### Strain along [001] under uniaxial stress as a means of setting the volume per atom of Cu3SbSe4 (I-42m)

At what strain along [001] under uniaxial stress does the volume per atom of Cu3SbSe4 (I-42m) reach 22.804 Å³, within 0.010 Å³? We answer this with r2SCAN calculations in GPAW. Runs are limited to -1, 0, +1 and +2 %, and no intermediate settings are available.

At 0 %, the starting point, the result is 22.729 Å³.

So far the value is too low. It is known that stretching a crystal usually gives it more volume. The search therefore moves to +1 %, which gives 22.777 Å³.

From the last two runs, a linear estimate puts the target at roughly +1.6 %. The run at +2 %, the nearest available setting, gives 22.826 Å³.

The target of 22.804 Å³ falls between the results obtained for +1 % and +2 %, two adjacent settings, and both miss it by more than the tolerance. The search therefore ends with +2 % as the closest setting, at 22.826 Å³. A straight line through the two results reaches the target near +1.6 %.